### Determination of the biaxial strain in the (0001) plane at which Ga2Ge2Te5 (P-3m1) attains a target mean nearest-neighbour distance

The biaxial strain in the (0001) plane at which the mean nearest-neighbour distance of Ga2Ge2Te5 (P-3m1) reaches 2.874 Å, within 0.002 Å, was sought by calculations at the rev-vdW-DF2 level with VASP 6.6.1. No runs can be carried out except at 0, +0.8, +1.6 and +2.4 %.

A first calculation was made at 0 %, yielding 2.843 Å. A value that is too low has been obtained up to this point. Since stretching a crystal usually moves its atoms apart, the setting +0.8 % is selected next, and the result is 2.852 Å. According to a straight line through the last two runs, the target lies at about +2.76 %. The closest setting available, +2.4 %, gave 2.873 Å. The target of 2.874 Å is thus met within the tolerance, and the search is ended after three runs.

The following table lists every run in the sequence in which it was carried out.

| strain (%) | mean nearest-neighbour distance (Å) |
|---|---|
| 0 | 2.843 |
| 0.8 | 2.852 |
| 2.4 | 2.873 |